# Pressure and the minimum direct gap of LiZnP (half-Heusler): locating a target value

We want the minimum direct gap of LiZnP (half-Heusler) to be 3.17 eV, within 0.04 eV. The question is which pressure gives this. Calculations with G0W0@PBE in ABINIT 10.8.3 answer it. The structures used here come from an earlier relaxation with PBEsol. A calculation is possible at 0, 4, 8 and 12 GPa, but at no other setting.

At 0 GPa, the first calculation gives 2.38 eV.

Since the first run sits at the end of the range and gives a value that is too low, only one direction is open. We try 8 GPa. This gives 2.93 eV.

The last two runs define a straight line. On it, the target lies at roughly 11.5 GPa. The closest setting we can use is 12 GPa, which gives 3.15 eV.

This meets the target of 3.17 eV within the tolerance. The search took three runs.

The table below lists all runs described above, in the order in which they were made.

```
pressure (GPa)	minimum direct gap (eV)
0	2.38
8	2.93
12	3.15
```